This part records a search among 8 crystals that contain cobalt for a net spin moment per atom of 1.9 μB, within 0.1 μB. Each candidate was calculated on its own with OFR2 in VASP 6.6.1.

Earlier calculations give the mean nearest-neighbour distance for all candidates. I list them below.

| candidate | mean nearest-neighbour distance (Å) |
|---|---|
| MnCo2Pb (Heusler) | 2.60 |
| MnInCo2 (Heusler) | 2.55 |
| Co7Pt (Fm-3m) | 2.50 |
| MnFe2Co (P4/mmm) | 2.42 |
| CoPt7 (Fm-3m) | 2.75 |
| CoPt (P4/mmm) | 2.63 |
| FeCo (CsCl type) | 2.43 |
| MnCo2Sn (Heusler) | 2.56 |

For crystals that contain cobalt, the earlier data suggest a pattern: the mean nearest-neighbour distance and the net spin moment per atom mostly move in opposite directions. So when I needed a smaller net spin moment per atom, I looked at candidates with a larger mean nearest-neighbour distance.

For the first candidate, MnInCo2, I obtained 1.1 μB.

The result was below the target, so the next run was MnFe2Co, with its smaller mean nearest-neighbour distance of 2.42 Å. It gave 1.9 μB.

That matches the target of 1.9 μB within the tolerance, which makes this crystal the one sought. The search took two runs.